This search looks for the biaxial strain in the (0001) plane at which the band gap of Se (P3_121) equals 0.63 eV, with a tolerance of 0.02 eV. The calculations are done with PBEsol in SIESTA 5.4.2. Prior to the calculations, each structure was relaxed using PBE+D3(BJ). The accessible settings are limited to -1.5, 0, +1.5 and +3 %.

The first run, at 0 %, gives 0.37 eV.

The result lies below the target. To learn which way to move, a second run is made at +1.5 %. It gives 0.50 eV.

By a linear estimate from the two most recent runs, the target lies at about +3.0 %. At +3 %, the nearest available setting, the result is 0.62 eV.

This meets the tolerance. The search is complete.

The table gives every run in order of execution.

| strain (%) | band gap (eV) |
|---|---|
| 0 | 0.37 |
| 1.5 | 0.50 |
| 3 | 0.62 |